The task is to find, among 11 crystals that contain hafnium, a crystal whose density is 7.02 g/cm³ to within 0.10 g/cm³. The density is computed with PBE in Quantum ESPRESSO 7.5, one crystal after another. The mean atomic mass is already known for every candidate and is listed below.

| candidate | structure | mean atomic mass (u) |
|---|---|---|
| Sr3HfTi2O9 | P4/mmm | 45 |
| HfNi2Si2 | I4/mmm | 70 |
| Hf2TiGeO8 | P-42m | 50 |
| HfFe2O4 | spinel | 51 |
| Zr2HfTiO8 | Cm | 45 |
| HfTi2NbN4 | Pmm2 | 53 |
| Sr2HfPbO6 | Fm-3m | 66 |
| HfTiV2Zn12 | I4/mmm | 70 |
| Zr2HfN3 | I4/mmm | 67 |
| Hf2InFe4As | R-3m | 96 |
| Hf3Ti4N7 | R-3m | 59 |

In earlier work on crystals that contain hafnium, crystals with a higher mean atomic mass mostly had a higher density. We rely on this trend, within crystals that contain hafnium, to pick the next candidate.

We start with Zr2HfTiO8 and obtain 5.41 g/cm³. As the value falls short of the target, the next candidate is chosen with a higher mean atomic mass. This is Hf3Ti4N7 (59 u), which yields 9.29 g/cm³. The linear estimate through the last two points is a mean atomic mass of about 51 u. We calculate HfFe2O4, whose mean atomic mass of 51 u is closest, and get 7.03 g/cm³. This is the crystal that meets the target of 7.02 g/cm³, so the search is complete.